Search over 13 crystals that contain aluminium for a volume per atom of 23.530 Å³, to within 0.600 Å³. Calculations: PBE+D3(BJ) in CP2K, one crystal at a time. The table gives the mean atomic mass of every candidate, already known before the search.

| candidate | structure | mean atomic mass (u) |
|---|---|---|
| InAlSb2 | I-42d | 96.33 |
| Al2GaB3P3N3 | P31m | 24.25 |
| AlGa2N3 | P3m1 | 34.74 |
| AlInAs2 | R3m | 72.91 |
| AlB5As3N3 | C2 | 28.98 |
| LiAlS2 | R3m | 24.51 |
| AlBiSe3 | R3c | 94.58 |
| AlB5Sb3N3 | C2 | 40.69 |
| AlIn5As6 | Cm | 87.55 |
| Al3InAs2P2 | Pm | 50.94 |
| AlIn2P3 | P3m1 | 58.26 |
| Al5AsP4 | Imm2 | 33.37 |
| AlGa3B4As4N4 | P-6m2 | 39.69 |

In earlier results for crystals that contain aluminium, a larger volume per atom was mostly found together with a higher mean atomic mass. This steers the choice.

Run 1: Al3InAs2P2, with a volume per atom of 22.814 Å³. That is below the target. Moved to a higher mean atomic mass with AlIn2P3, at 58.26 u. Result: 23.776 Å³. Match found: this is the crystal that was looked for. Search closed.